The question is which of 11 crystals that contain hafnium has a maximum zone-centre phonon frequency without LO shift of 469.30 cm⁻¹, within 10.00 cm⁻¹. The maximum zone-centre phonon frequency without LO shift is calculated with SevenNet-0 in SevenNet, one candidate at a time.

Earlier calculations already give the volume per atom of every candidate. They are listed below.

```json
[
  {"candidate": "ZrHf3O8 (P2/m)", "volume per atom (Å³)": 12.9},
  {"candidate": "BaHf2SnO6 (Pmm2)", "volume per atom (Å³)": 14.8},
  {"candidate": "HfSiSn2O8 (Cmm2)", "volume per atom (Å³)": 11.4},
  {"candidate": "Hf2TiSnO8 (P2)", "volume per atom (Å³)": 12.0},
  {"candidate": "Mg2ZrHfO6 (Fm-3m)", "volume per atom (Å³)": 13.8},
  {"candidate": "ZrHfRe2Si2 (Pm)", "volume per atom (Å³)": 16.1},
  {"candidate": "HfRu2Si2 (I4/mmm)", "volume per atom (Å³)": 15.6},
  {"candidate": "HfO2 (I4_1/amd)", "volume per atom (Å³)": 14.2},
  {"candidate": "ZrHfNb2O8 (Cm)", "volume per atom (Å³)": 13.7},
  {"candidate": "Hf2GeN4 (R3m)", "volume per atom (Å³)": 12.4},
  {"candidate": "Zr2Hf2C (P4/mmm)", "volume per atom (Å³)": 19.3}
]
```

Among crystals that contain hafnium, a larger volume per atom has mostly gone with a lower maximum zone-centre phonon frequency without LO shift in earlier results. That guided the choice here.

1. ZrHf3O8 comes first. The calculation gives 732.54 cm⁻¹.
2. The value is too high, so a larger volume per atom is needed. ZrHfRe2Si2, at 16.1 Å³, gives 433.55 cm⁻¹.
3. A linear estimate through the last two results puts the volume per atom at about 15.7 Å³. The nearest remaining crystal, HfRu2Si2 at 15.6 Å³, gives 466.17 cm⁻¹.

So this crystal is the one that was wanted, and no further candidates need to be checked.